In this exercise, we look for the biaxial strain in the (0001) plane at which Cd2TeSe (R3m) has a volume per atom of 31.85 Å³, to within 0.05 Å³. The calculations use PBEsol in VASP. The settings you can choose from are 0, +1, +2 and +3 %, and nothing in between can be run.

Starting at 0 %, we obtain 31.16 Å³. The current value is too low. We know that stretching a crystal usually gives it more volume. That points to +2 % as the next setting, and it gives 31.87 Å³. We are within the tolerance now, so the search stops here after two runs. By interpolation, the setting for exactly 31.85 Å³ is about +1.94 %.